We seek a crystal among 8 crystals that contain hafnium with a mean nearest-neighbour distance of 2.662 Å, within 0.030 Å. The mean nearest-neighbour distance is computed for one candidate at a time. The calculations use MACE-MPA-0+D3(BJ) in MACE. Below, each candidate appears with its known mean atomic mass.

```
candidate	structure	mean atomic mass (u)
HfSnSe3S	P3m1	94.36
Hf4Se3S5	Cm	92.60
Zr3HfSe8	C2/c	90.33
ZrHfSiGeO8	I-4m2	41.54
NaLaZrHfO6	I-4	52.76
ZrHfGe2O8	Cmm2	45.25
HfTiO4	I4_1md	48.39
HfTi2Pb3O9	P4/mmm	69.32
```

We limit the rule to crystals that contain hafnium. For these, earlier results show that a higher mean atomic mass mostly means a larger mean nearest-neighbour distance. The next candidate is chosen accordingly.

The first calculation is for HfTi2Pb3O9. It yields 2.142 Å.

Too low. The next candidate needs a higher mean atomic mass. We take Hf4Se3S5, at 92.60 u. The result is 2.557 Å.

The value falls short of the target. We pick a higher mean atomic mass. HfSnSe3S has 94.36 u and yields 2.648 Å.

This crystal meets the target of 2.662 Å. The search stops here.